Finding the pressure that gives NaCl (rock salt) a chosen density

I want to find the pressure at which NaCl (rock salt) has a density of 2.385 g/cm³, within 0.020 g/cm³. For this I use SCAN in VASP. I can only run the calculation at 0, 2, 4, 6 and 8 GPa, so I will restrict the search to these settings.

To start, I take 0 GPa and get 2.261 g/cm³. Since the value is too low and pressure raises the density, I shift to 4 GPa. The result there is 2.521 g/cm³.

From a straight line through the two latest points I estimate about 1.9 GPa. So I run at 2 GPa, the nearest setting available, and find 2.389 g/cm³. This is near enough to 2.385 g/cm³, and the search is finished.